## The formation energy of crystals that contain indium: a search for a target value

Which crystal should we pick? The candidates are 12 crystals that contain indium. The goal is a formation energy of −0.94 eV/atom, within 0.04 eV/atom. We compute the formation energy of each candidate separately, with PET-OMAD-S in UPET 0.3.1.

The table below lists the mean atomic mass of each candidate. These values are already known.

```
candidate          mean atomic mass (u)
Ga3InAsN3 (Cm)                     55.1
Al3In2SbAs4 (Cm)                   73.2
Al2GaIn3P6 (P3m1)                  54.5
Al2GaInBAs5 (R3m)                  62.4
ScGa2InN4 (P3m1)                   44.4
In2AsN (Cm)                        79.6
InAlN2 (I-42d)                     42.5
ScAlGaInN4 (P1)                    39.1
Ga2InBi2Sb (P3m1)                 132.3
Sc4InN5 (R-3m)                     36.5
Al2GaIn2Sb5 (Cm)                   96.2
Ta3In5 (Im-3m)                    139.6
```

We can use a trend seen in crystals that contain indium. Those with a higher mean atomic mass mostly have a higher formation energy. We begin with Al2GaIn2Sb5. Its calculated formation energy is −0.09 eV/atom. Too high, so the next pick has a lower mean atomic mass. That is InAlN2, at 42.5 u, and it comes out at −0.73 eV/atom. Since the value exceeds the target, the next candidate should have a lower mean atomic mass. This is Sc4InN5, at 36.5 u, which yields −1.63 eV/atom. Since the value is too low, a crystal with a higher mean atomic mass is chosen next. This is ScAlGaInN4, with 39.1 u, and it gives −0.93 eV/atom. We have found the crystal we were looking for. The search is over.